Search among crystals of space group Fm-3m that contain oxygen for a target density

The aim of this search is a density of 6.89 g/cm³ within 0.20 g/cm³ among 14 crystals of space group Fm-3m that contain oxygen. The density of each candidate was calculated individually with SevenNet-l3i5 in SevenNet.

For all candidates, the mean atomic mass is known beforehand. The values are listed below.

| candidate | mean atomic mass (u) |
|---|---|
| Sr2ZrSnO6 | 48 |
| Lu2TiAlO6 | 52 |
| SrCaHf2O6 | 58 |
| Na6Se2ClO8F | 27 |
| InRePb2O6 | 81 |
| Ba2ZrHfO6 | 64 |
| HfTiPb2O6 | 74 |
| SrHf2PbO6 | 75 |
| NbAlPb2O6 | 63 |
| Sr2TaAlO6 | 48 |
| KLaTi2O6 | 37 |
| Ca6SiSnO2 | 42 |
| TaPb2AsO6 | 77 |
| Cs2AuPtO6 | 75 |

Earlier results for crystals of space group Fm-3m that contain oxygen show that those with a higher mean atomic mass mostly have a higher density. I used this to guide the choice of the next candidate.

For the first candidate, Cs2AuPtO6, the calculation gives 8.04 g/cm³. Since the result exceeds the target, the next candidate has a lower mean atomic mass. I took Ba2ZrHfO6 (64 u) and obtained 7.03 g/cm³. The search therefore ends here, with this crystal as the one sought.